Calculations with AM05 in SIESTA tell us at which biaxial strain in the (001) plane the volume per atom of Ga4InAs5 (Imm2) equals 24.663 Å³ within 0.040 Å³. The available runs use -1, 0, +1 and +2 %, and nothing lies in between.

The search begins at 0 %, which gives 24.372 Å³. At this point the value is too low. The next run uses +1 %, because stretching a crystal usually gives it more volume, and it gives 24.638 Å³. That is close enough to the target of 24.663 Å³, and the search ends here.